## Matching a desired lattice parameter a within crystals with the zinc-blende structure

We search 14 crystals with the zinc-blende structure for a lattice parameter a of 6.06 Å within 0.07 Å. The lattice parameter a of each candidate is calculated separately with PBEsol+D4 in the unnamed plane-wave code. For all candidates, the mean atomic mass is known in advance, as listed below.

```
candidate  mean atomic mass (u)
CdS                       72.23
ZnSe                      72.18
BP                        20.89
CoO                       37.47
AgI                      117.39
GaP                       50.35
CuI                       95.22
BAs                       42.87
ZnS                       48.72
GaN                       41.87
CdSe                      95.69
GaSb                      95.74
MnS                       43.50
BN                        12.41
```

Among crystals with the zinc-blende structure, a higher mean atomic mass mostly goes with a larger lattice parameter a. This is known from earlier results. We use it to choose the next candidate.

1. Starting with CoO, the result is 4.35 Å.
2. This result is too low, so the next candidate should have a higher mean atomic mass. It is GaSb, with a mean atomic mass of 95.74 u, and gives 6.06 Å.

This crystal meets the target within the tolerance. The search is complete.